PBE calculations in Quantum ESPRESSO 7.5 are run on 11 crystals that contain silicon, one at a time, until one shows a formation energy of -2.85 eV/atom within 0.10 eV/atom.

Each candidate's volume per atom is already available from earlier calculations, as shown here.

```
candidate         volume per atom (Å³)
Al2SiO5 (P-1)                     9.52
Cu7SiGe (P3m1)                   12.46
Si3P4 (P6_3/m)                   21.79
Si10GeSn (Cm)                    21.76
Ge2SiN4 (P2_1/m)                 11.99
CoPdRuSi6 (P3m1)                 14.68
WMoSi4 (C2/m)                    13.61
HfTiSiGe (Pmmm)                  16.99
BaSi6 (Cmcm)                     20.13
Si3GeO8 (P3)                     16.61
NiRuSi3 (I4mm)                   12.68
```

In earlier results on crystals that contain silicon, the formation energy was mostly higher for those with a larger volume per atom. This trend guides the choice.

1. Si3GeO8 is calculated first and gives -2.48 eV/atom.
2. The value is too high. Moving to a smaller volume per atom, we take CoPdRuSi6, whose volume per atom is 14.68 Å³, and obtain -0.31 eV/atom.
3. The rule of thumb fails for CoPdRuSi6, whose result is further from the target. Since the volume per atom does not tell the whole story, the search continues. Since the value exceeds the target, we pick Ge2SiN4, with a smaller volume per atom of 11.99 Å³. Its result is -0.38 eV/atom.
4. The last result is above the target, so Al2SiO5 follows, whose volume per atom of 9.52 Å³ is smaller. It yields -2.90 eV/atom.

That matches the target of -2.85 eV/atom, and the search among the crystals stops here.